The Fermi velocity of crystals that contain magnesium: selection of a crystal with the wanted value

The Fermi velocity is calculated with vdW-DF-C09 in SIESTA for one candidate at a time, until one of 11 crystals that contain magnesium gives 5.270 ×10⁵ m/s within 0.400 ×10⁵ m/s. The table below lists the volume per atom of every candidate, as obtained in earlier calculations.

| candidate | volume per atom (Å³) |
|---|---|
| MgZnTe2 (R-3m) | 24.6 |
| MgRh (CsCl type) | 14.9 |
| MgCu2 (I4/mmm) | 13.7 |
| MgCdAg2 (Heusler) | 18.0 |
| LaMgAg2 (Heusler) | 22.7 |
| MgZnAg2 (Heusler) | 16.3 |
| LiMg2Ag (Heusler) | 18.1 |
| MgScAg2 (Heusler) | 18.4 |
| LiMg2Zn (Heusler) | 17.7 |
| LiMg2Ga (Heusler) | 18.4 |
| MgAlAg2 (Heusler) | 16.9 |

Among crystals that contain magnesium, a larger volume per atom has mostly been found together with a lower Fermi velocity in earlier calculations, and the search is guided accordingly. The first candidate is LiMg2Ag, with a Fermi velocity of 10.505 ×10⁵ m/s. The result is too high. MgZnTe2, whose volume per atom is larger at 24.6 Å³, follows and gives 4.298 ×10⁵ m/s. The linear estimate based on the last two results is a volume per atom of 23.6 Å³. LaMgAg2, with 22.7 Å³, is the closest candidate left, and 4.162 ×10⁵ m/s is obtained. LaMgAg2 does not follow the rule of thumb, as its result moved away from the target. The volume per atom thus does not account for everything, and the search is continued. Since the value is too low, MgScAg2 is calculated next for its smaller volume per atom of 18.4 Å³. The result is 5.143 ×10⁵ m/s. With four runs made in total, this crystal is identified as the one sought.